**Workflow record: band gap of InBi3Se3S3 (R3m) controlled by biaxial strain in the (001) plane**

The aim was to find the biaxial strain in the (001) plane at which the band gap of InBi3Se3S3 (R3m) reached 0.834 eV, within 0.020 eV. Calculations with r2SCAN+D4 in VASP were used to answer this. Before these calculations, the structures had been relaxed with PBE+D3(BJ). Calculations could be carried out only at -2, -1, 0, +1 and +2 %.

A first calculation was made at 0 %. The result was 0.742 eV. The result was too low. With only one point, the direction was unknown, so -2 % was tried next, and it gave 0.884 eV. A straight line through the last two runs reached the target at about -1.3 %. The nearest setting available was -1 %, which gave 0.827 eV. The tolerance was met at this point, and the search ended.